We search 8 crystals that contain nitrogen for an elastic constant C44 of 132 GPa. The tolerance is 4 GPa. Candidates are calculated one at a time with PBE+rVV10L in VASP.

The volume per atom of every candidate is known from earlier calculations. Here they are.

```
candidate	volume per atom (Å³)
GaN (zinc blende)	11.7
AlBAsN (R3m)	12.6
TiN (rock salt)	9.5
InN (rock salt)	12.9
AlN (rock salt)	8.4
Ti3InN4 (Pm-3m)	10.5
ScN (rock salt)	11.4
KMgScN2 (P-4m2)	19.3
```

For crystals that contain nitrogen, volume per atom and elastic constant C44 tend to move in opposite directions. A larger volume per atom mostly means a lower elastic constant C44. This trend steers the search. First candidate: AlN, with an elastic constant C44 of 306 GPa. The last result is too high. So the next candidate has a larger volume per atom: InN, at 12.9 Å³. It gives 116 GPa. Linear estimate from the last two results: volume per atom about 12.5 Å³. Closest remaining candidate AlBAsN (12.6 Å³) gives 71 GPa. The result for AlBAsN moved away from the target, against the rule of thumb. So the volume per atom is not all that counts. The search continues. We are below the target. We pick a crystal with a smaller volume per atom. That is Ti3InN4, with 10.5 Å³, and it gives 132 GPa. This is the crystal we wanted. No further candidates are needed.